The target is a band gap of 3.089 eV for GaN (wurtzite), with a tolerance of 0.010 eV. The shear strain between [1-100] and [11-20] is varied, and each setting is calculated with HSE06 in VASP 6.6.1. Before these calculations, the structures had been relaxed with PBEsol. Only the values 0, +2.25, +4.5 and +6.75 % can be sampled in the calculations.

A first run at 0 % yields 3.234 eV.

Run one used the outermost setting, and the value came out too high. The remaining settings are all on one side. The search moved to +2.25 %. This run gave 3.166 eV.

The last two runs, joined by a straight line, point to about +4.8 %. At +4.5 %, the nearest available setting, the result is 3.087 eV.

This is within the tolerance of the target. The search ends here.